The aim was to find the biaxial strain in its plane at which the mean nearest-neighbour distance of TiSnSe4 (single layer) reached 2.605 Å, within 0.001 Å. This was determined by calculations with PBEsol in VASP. The calculations were restricted to 0, +0.8, +1.6 and +3.2 %, and no other settings were available.

At 0 %, the initial calculation yielded 2.582 Å.

The current value was too low, and because stretching a crystal usually moves its atoms apart, the search turned to the side this implied. At +0.8 % the result was 2.588 Å.

From a linear estimate based on the last two runs, the target was expected at about +3.07 %. The next run, at +3.2 %, gave 2.605 Å.

This value satisfied the tolerance set for the target, and the search finished after three runs in total.